## Selection of a crystal by transverse speed of sound from crystals that contain silicon

Which of 9 crystals that contain silicon has a transverse speed of sound of 2.779 km/s, within 0.070 km/s? We calculated the transverse speed of sound with PBEsol in VASP 6.6.1, one candidate at a time.

The following table gives the volume per atom of the candidates, taken from earlier calculations.

```json
[
  {"candidate": "MgSiAs2", "structure": "I-42d", "volume per atom (Å³)": 23.383},
  {"candidate": "FeNiSi2", "structure": "Pmn2_1", "volume per atom (Å³)": 11.490},
  {"candidate": "Ca12SiSn3O4", "structure": "Im-3m", "volume per atom (Å³)": 21.438},
  {"candidate": "VSi2", "structure": "P6_222", "volume per atom (Å³)": 12.455},
  {"candidate": "Si2Pb", "structure": "P3m1", "volume per atom (Å³)": 25.930},
  {"candidate": "Si7Sn", "structure": "P3m1", "volume per atom (Å³)": 21.565},
  {"candidate": "SrCo2Si2", "structure": "I4/mmm", "volume per atom (Å³)": 15.928},
  {"candidate": "MgSiAs2", "structure": "Pna2_1", "volume per atom (Å³)": 23.490},
  {"candidate": "ZrTaSi", "structure": "Ima2", "volume per atom (Å³)": 17.200}
]
```

Earlier results establish a tendency within crystals that contain silicon: those with a larger volume per atom mostly have a lower transverse speed of sound. The candidates were chosen with this in mind. The search started with Si2Pb, whose transverse speed of sound comes out as 2.391 km/s. To raise the result, we selected a crystal with a smaller volume per atom: MgSiAs2 (Pna2_1), at 23.490 Å³. Its calculation yields 2.725 km/s. This agrees with the target of 2.779 km/s within the tolerance, so this crystal is the one sought, identified after two runs.